The mean nearest-neighbour distance of GaAlN2 (R-3m) versus the biaxial strain in the (0001) plane, and where it meets the target

Here the goal is a mean nearest-neighbour distance of 2.0677 Å for GaAlN2 (R-3m), within 0.0020 Å, and the setting to vary is biaxial strain in the (0001) plane. All runs use LDA in GPAW. Settings other than -2, -1, 0, +1 and +2 % could not be run, so only those values are covered.

At 0 %, the first calculation comes out at 2.0438 Å.

Here the physics helps: stretching a crystal usually moves its atoms apart. With the current value too low, the search moves to +2 %, giving 2.0680 Å.

Close enough: the result is within tolerance, and two runs were needed in total.

To hit 2.0677 Å exactly, interpolation between runs suggests about +1.98 %.